# Matching a prescribed bulk modulus within a set of crystals of space group I-42m

I want to find, among 11 crystals of space group I-42m, one with a bulk modulus of 46.22 GPa, within 2.00 GPa. I compute the candidates one after another with PBEsol in the unnamed code.

Known values of the mean nearest-neighbour distance, from earlier calculations, for each candidate:

```
candidate   mean nearest-neighbour distance (Å)
Al2CuAgTe4                               2.5904
HfZnGa2N4                                1.9808
ZnCu2GeS4                                2.2661
MgAg2SnS4                                2.4488
Mg2AlCuTe4                               2.6381
Be2GaCuS4                                2.1561
Zn2AlCuTe4                               2.5809
TlAgHg2Te4                               2.7759
Cu2HgSiTe4                               2.5775
Zn4TeSe2S                                2.3957
NaMg2AlTe4                               2.7110
```

Earlier results for crystals of space group I-42m show that those with a larger mean nearest-neighbour distance mostly have a lower bulk modulus. I use this to guide the choice of the next candidate.

My first calculation is for Al2CuAgTe4. It gives 54.27 GPa. The value is above the target. I move to Mg2AlCuTe4, whose mean nearest-neighbour distance is larger (2.6381 Å), and obtain 45.11 GPa. That matches the target of 46.22 GPa within the tolerance, and I stop after two runs.